### Searching crystals of space group Pm-3m for a wanted bulk modulus

Among 15 crystals of space group Pm-3m, we looked for one with a bulk modulus of 50 GPa, within 4 GPa. The bulk modulus was calculated with rev-vdW-DF2 in CP2K 2026.2, candidate by candidate. Earlier calculations gave the volume per atom of each candidate. The table lists them.

| candidate | volume per atom (Å³) |
|---|---|
| Pb4TeS3 | 30.06 |
| Sc3GaSi | 24.15 |
| Sc3InC | 18.57 |
| Sc3GaGe | 24.97 |
| Na4HF3 | 12.65 |
| Sb | 31.10 |
| Bi | 35.91 |
| Ta3InC | 16.25 |
| La4Se3S | 27.68 |
| Sc3GaC | 17.69 |
| Sc4Se3S | 19.58 |
| Se | 22.86 |
| Ti3InC | 15.18 |
| S | 17.34 |
| Zr4Se3S | 19.82 |

For crystals of space group Pm-3m, earlier data linked volume per atom and bulk modulus. A larger volume per atom mostly came with a lower bulk modulus. That guided which candidate we tried.

A first calculation on Bi gave a bulk modulus of 45 GPa. That was too low. So a crystal with a smaller volume per atom came next: Sb, with 31.10 Å³. It gave 51 GPa. That was within the tolerance, so this crystal was the one sought. No more crystals were tried.